# Identifying, among films that contain indium, a crystal with a specified band gap

The aim here is to identify, among 13 films that contain indium, a crystal whose band gap equals 1.7 eV within 0.1 eV. Candidates are calculated one after another with PBE in VASP. Previous calculations supply the following values of the mean nearest-neighbour distance for the candidates.

\begin{tabular}{lrrr}
\hline
candidate & crystal structure & film & mean nearest-neighbour distance (Å) \\
\hline
GaIn2N3(100) & Cmc2\_1 & 5.2 Å & 2.03 \\
GaIn2Sb3(010) & Imm2 & 13.8 Å & 2.76 \\
In5Bi3As2(100) & – & 12 Å, As at the surface & 2.91 \\
In5As4P(11-20) & R3m & 8.7 Å & 2.63 \\
InP(10-10) & wurtzite & 7.3 Å & 2.52 \\
InS(010) & Pnnm & 16.0 Å & 2.57 \\
InAu2BiSb2(11-20) & R3m & 9.3 Å & 2.79 \\
GaIn4As3P2(100) & Imm2 & 6.4 Å & 2.57 \\
Al9InAg2(0001) & – & 8 Å, Ag at the surface & 2.91 \\
Al3In(110) & Pmmm & 7.2 Å & 2.90 \\
GaInN2(11-20) & P3m1 & 10.2 Å & 1.98 \\
InN(110) & zinc blende & 8.9 Å & 2.14 \\
Ga3InO6(0001) & – & 9 Å, In at the surface & 1.94 \\
\hline
\end{tabular}

Among films that contain indium, a larger mean nearest-neighbour distance has in earlier results mostly gone together with a smaller band gap. The search draws on this tendency. The search begins with InS(010), whose band gap is calculated to be 0.0 eV. Since the value falls short of the target, the next candidate should have a smaller mean nearest-neighbour distance. The choice falls on GaInN2(11-20) (1.98 Å), which gives 0.7 eV. The result lies below the target. A candidate with a smaller mean nearest-neighbour distance is therefore selected, namely Ga3InO6(0001), at 1.94 Å, and its calculation yields 1.7 eV. With this value, the crystal meets the target of 1.7 eV and the search is complete after three runs.